Of 12 crystals of space group Pmm2 that contain oxygen, one with a net spin moment per atom of 0.207 μB, within 0.020 μB, is sought. Each candidate is calculated in turn with r2SCAN in VASP. Before these calculations, the structures had been relaxed with PBEsol. Density of states near the Fermi level of the candidates, from earlier calculations:

```
candidate	DOS within 0.2 eV of the Fermi level (states/eV per atom)
VAuSeO	0.45
ScTiSb2O6	0.22
VAgSeO	0.36
CsTiSeO	0.16
KVTeO	0.27
KVSO	0.26
TiAlSb2O6	0.12
KVSeO	0.26
GaCuSn2O6	0.14
InCuSn2O6	0.19
TiFeSb2O6	0.12
BaVSO2	0.24
```

The choice is guided by earlier results for crystals of space group Pmm2 that contain oxygen, in which those with a higher density of states near the Fermi level mostly also have a larger net spin moment per atom.

For InCuSn2O6, the first candidate, the net spin moment per atom is 0.021 μB. The result falls short of the target. Next: KVTeO, whose density of states near the Fermi level is higher (0.27 states/eV per atom). Result: 0.606 μB. Linear estimate from the last two results: density of states near the Fermi level about 0.22 states/eV per atom. Closest remaining candidate: ScTiSb2O6, at 0.22 states/eV per atom. Result: 0.068 μB. The last two results, joined by a straight line, place the target near a density of states near the Fermi level of 0.23 states/eV per atom. BaVSO2, with 0.24 states/eV per atom, comes nearest and gives 0.200 μB. This meets the target of 0.207 μB, so the search ends with this crystal.